Locating a target elastic constant C12 within a set of crystals of space group P-6m2 that contain nitrogen

We sought which of 12 crystals of space group P-6m2 that contain nitrogen has an elastic constant C12 of 168.4 GPa, within 3.0 GPa, calculating the elastic constant C12 one candidate at a time with PET-MAD-S 1.6 in UPET.

The formation energy of each candidate is known from earlier calculations and is listed in the following table.

```
candidate   formation energy (eV/atom)
HfVN2                           -1.518
La2HfS2N2                       -1.696
YNbSeN2                         -1.551
TaMoN2                          -0.732
Zr2TaNbN4                       -1.651
Ga2CuSnN4                        0.075
Zr3HfNb4N8                      -1.658
Nb4AlSiN2                       -0.805
NbW2CN2                         -0.609
Sc2AgSnN4                       -0.699
HfNb3N4                         -1.490
HfGaN2F                         -1.387
```

In earlier results for crystals of space group P-6m2 that contain nitrogen, crystals with a higher formation energy mostly had a higher elastic constant C12 as well, which guides the selection here.

The first candidate is YNbSeN2, with a calculated elastic constant C12 of 144.8 GPa. As the result is too low, HfGaN2F was taken next because of its higher formation energy, -1.387 eV/atom, and it gives 181.8 GPa. On a linear estimate from the two most recent results, the target corresponds to a formation energy near -1.446 eV/atom. The closest remaining candidate is HfNb3N4, at -1.490 eV/atom. Its result is 163.2 GPa. The search therefore concludes without finding a suitable crystal. According to the guiding rule and the values obtained so far, the formation energy of the wanted crystal should lie between -1.490 eV/atom and -1.387 eV/atom, but every untried candidate lies outside this window. The nearest value, 163.2 GPa, was found for HfNb3N4.